A target change in volume per atom among point defects in crystals that contain phosphorus

Calculations with r2SCAN in the unnamed code search 12 point defects in crystals that contain phosphorus for a change in volume per atom of -5.015 %, within 0.200 %. One candidate is calculated at a time. Earlier calculations provide the distance to the site's neighbours of all candidates. They are collected in the table below.

| candidate | crystal structure | defect | mean distance to neighbours (Å) |
|---|---|---|---|
| MgGeP2 | I-42d | Si-doped, cell of 40 atoms | 2.257 |
| In5Bi2P3 | I-4m2 | 10% Si | 2.494 |
| AlIn3P4 | P-43m | Hg-doped, cell of 32 atoms | 2.549 |
| In3AgP2Se2 | P-4m2 | Tl-doped, cell of 32 atoms | 2.609 |
| Al2Ga4AsP5 | Pmm2 | 25% Cd | 2.568 |
| GaIn2AsP2 | Cc | 25% Sn | 2.643 |
| B2PN | P3m1 | Si-doped, cell of 36 atoms | 1.926 |
| AlGa2AsP2 | P3m1 | C-doped, cell of 24 atoms | 2.022 |
| Al7GaP8 | Pm | Ge-doped, cell of 32 atoms | 2.439 |
| Zn3P2 | P4_2/nmc | Se-doped, cell of 40 atoms | 2.473 |
| InP | zinc blende | Ru-doped, cell of 32 atoms | 2.281 |
| BeCdGe2P4 | I-4 | Hg-doped, cell of 40 atoms | 2.498 |

Among point defects in crystals that contain phosphorus, a larger distance to the site's neighbours mostly goes with a larger change in volume per atom, according to earlier results. The search made use of this.

First, Hg-doped BeCdGe2P4 is tried. It gives a change in volume per atom of -0.064 %.

This lies above the target. A smaller distance to the site's neighbours is needed. C-doped AlGa2AsP2 has 2.022 Å and gives -5.036 %.

This crystal is the one sought. The search needed two runs in total.